The question is what biaxial strain in the (0001) plane brings the density of Zn2CdHgS4 (P3m1) to 5.46 g/cm³, give or take 0.01 g/cm³. It is settled by PBEsol calculations in VASP. The available settings are -1.2, 0, +1.2 and +2.4 %, and no others.

A first run is made at 0 %. It gives 5.38 g/cm³.

The value so far is too low. Since stretching a crystal usually lowers its density, the next setting is −1.2 %, on the side this points to. It gives 5.46 g/cm³. That is within the tolerance, so the search ends here.